### Search over biaxial strain in the (110) plane for a target minimum direct gap of GaAs (zinc blende)

The aim is a minimum direct gap of 0.793 eV for GaAs (zinc blende), within 0.020 eV, and the biaxial strain in the (110) plane needed for it is determined by calculation (G0W0@PBE, ABINIT 10.8.3). Relaxation of the crystal structures was carried out earlier with PBEsol. Only the settings -2, -1, 0 and +1 % are available for the runs.

A first run was made at 0 %, giving 0.998 eV. As the value is too high and the direction could not yet be judged, a second run was carried out at +1 %. A value of 0.789 eV was obtained. As the target is reached within the tolerance, the search is stopped. Two runs were made in all. The setting that would give exactly 0.793 eV is estimated at about +0.98 % by interpolation between the runs.